# The ionisation energy of films with (010) faces and a search for a target value

We search 11 films with (010) faces for one with an ionisation energy of 8.644 eV. A deviation of up to 0.200 eV is accepted. Each candidate is calculated in turn with HSE06@PBE in GPAW. Before these calculations, the structures were relaxed with another method. That method was PBE. The band gap of every candidate is known from earlier calculations. It is shown below.

| candidate | crystal structure | film | band gap (eV) |
|---|---|---|---|
| NaAlO2(010) | Pna2_1 | 10.6 Å | 4.630 |
| GaInAsP(010) | Cm | 8.3 Å | 1.749 |
| Ca4LiGaAs4(010) | Cm | 4.2 Å | 1.669 |
| Mg3Zn3Se5S(010) | Cm | 6.2 Å | 3.266 |
| SiGeO4(010) | Cmmm | 9.3 Å | 3.602 |
| Ta2O5(010) | Pmmn | 19.7 Å | 2.899 |
| BiSb3Te5Se(010) | Cm | 4.3 Å | 2.134 |
| YTaO4(010) | P2/c | 16.6 Å | 6.043 |
| BaCl2(010) | Pnma | 4.7 Å | 7.091 |
| GeSnTeS(010) | Cm | 6.3 Å | 0.882 |
| AlGa2As2P(010) | Imm2 | 18.0 Å | 1.572 |

We use a rule from earlier results for films with (010) faces. In these crystals, the ionisation energy mostly rises with the band gap. So a larger band gap points to a higher ionisation energy. We start with NaAlO2(010). The calculation gives 7.001 eV. The value lies below the target. So the next candidate should have a larger band gap. We take BaCl2(010), whose band gap is 7.091 eV. The result is 8.873 eV. The result is too high. The search moves to a smaller band gap. The next candidate is YTaO4(010), at 6.043 eV. It yields 8.775 eV. This crystal meets the target within the tolerance. No further candidates are needed.